Aim of these runs: find the biaxial strain in the (001) plane at which the volume per atom of BiSbTe3 (P2_1/m) comes to 32.580 Å³ within 0.030 Å³. Method: PBE+D3(BJ), program: GPAW. The settings available to me are -1, -0.5, 0, +0.5 and +1 %, and no others.

First run at 0 %: 32.871 Å³. The value so far is too high. Since stretching a crystal usually gives it more volume, I moved to -0.5 %, which gives 32.731 Å³. The linear estimate from the last two runs is about -1.04 %. Nearest setting available: -1 %. Result: 32.592 Å³. That is within the tolerance, so I stop here after three runs.